Among 9 crystals of four elements, I look for an elastic constant C33 of 32.1 GPa within 8.0 GPa. Each candidate is calculated in turn with vdW-DF-C09 in SIESTA.

For each candidate, earlier calculations provide the mean nearest-neighbour distance, which I list below.

```
candidate           mean nearest-neighbour distance (Å)
Li2VSbO6 (R-3)                                   1.9009
NaSr2SiI (P4mm)                                  2.9926
Li2SbPO6 (R-3)                                   1.7967
GaSbTe2Se (R3m)                                  2.8645
CdPbSeS (R3m)                                    2.8272
CsKCdSe2 (P-4m2)                                 3.0116
BaCd2TeC (P3m1)                                  2.5987
Ba2CaMoO6 (I4/m)                                 2.1376
HfTiPb2O6 (P4/mmm)                               2.1404
```

For crystals of four elements, earlier results indicate that the elastic constant C33 is mostly lower where the mean nearest-neighbour distance is larger. This guides my choice.

A first calculation for Li2VSbO6 yields 248.6 GPa. With the result above the target, I move to GaSbTe2Se, whose mean nearest-neighbour distance of 2.8645 Å is larger. The calculation gives 56.4 GPa. The last two results, joined by a straight line, place the target at a mean nearest-neighbour distance of roughly 2.9863 Å. I take NaSr2SiI, whose mean nearest-neighbour distance of 2.9926 Å is closest, and obtain 34.9 GPa. I therefore take this crystal as the one I was looking for, since its result meets the target within the tolerance. In total I made three runs.